Among 8 crystals of space group C2/m, we look for one with an effective hole mass of 2.04 mₑ, to within 0.04 mₑ. Candidates are calculated one after another with PBE+D3(BJ) in CP2K. Before the search, the band gap of each candidate is known from previous calculations, as listed below.

```
candidate	band gap (eV)
Cs3I2Br	3.80
SnSeS	0.53
Mg3SbAs	0.36
Li2CdGeO4	1.85
CaMg2Cl6	5.09
Mg2SnBr6	2.72
Sn3Se2S4	0.61
Lu2AlGaO6	3.34
```

For crystals of space group C2/m, earlier results link band gap and effective hole mass: where the band gap is larger, the effective hole mass is mostly larger. This trend guides the choice.

For the first candidate, Li2CdGeO4, the result is 1.47 mₑ.

This is too low, so the next candidate has a larger band gap: Lu2AlGaO6, at 3.34 eV. It gives 2.06 mₑ.

That meets the tolerance. The search ends here after two runs.